**Tuning the mean nearest-neighbour distance of Ru (hcp) by pressure**

Calculations (EAM, LAMMPS) are used to find at which pressure the mean nearest-neighbour distance of Ru (hcp) equals 2.6450 Å, to within 0.0008 Å. Calculations can be carried out at 0, 4, 8 and 16 GPa and at no other settings.

Starting at 0 GPa, a value of 2.6523 Å is found. The value so far is too high. Since pressure usually brings the atoms closer together, the next setting was taken on the side this indicates: 4 GPa, which gave 2.6455 Å. This meets the target of 2.6450 Å within the tolerance. No further runs were made.